## Finding the biaxial strain in the (0001) plane that gives WS2 (P6_3/mmc) a chosen minimum direct gap

Calculations with LDA in Elk seek the biaxial strain in the (0001) plane at which the minimum direct gap of WS2 (P6_3/mmc) equals 2.113 eV, within 0.030 eV. The geometries come from an earlier relaxation with PBE+D3(BJ). The possible settings are -2.4, -1.2, 0, +1.2 and +2.4 %. Values between them were not calculated.

The first run is made at 0 %. The result is 1.813 eV.
The result is too low. A second run at -1.2 % shows the direction. It gives 1.987 eV.
The last two runs define a straight line. It meets the target at about -2.1 %. The next run is at -2.4 %, the nearest setting. The result is 2.126 eV.
This is within the tolerance, and the search ended.